Finding the biaxial strain in the (001) plane that gives MgPb2SeS2 (Immm) a target volume per atom

Here we search for the biaxial strain in the (001) plane that brings the volume per atom of MgPb2SeS2 (Immm) to 23.8 Å³ within 0.1 Å³, using PBE in Quantum ESPRESSO 7.5. Only -3.6, -2.4, -1.2 and 0 % can be chosen as settings for a run.

Our first calculation is at −2.4 %. It gives 24.2 Å³. At this point the value is too high. Recall that stretching a crystal usually gives it more volume. Following this, we move to −3.6 %, which gives 23.8 Å³. This matches the target of 23.8 Å³ within the tolerance, so the search stops after two runs.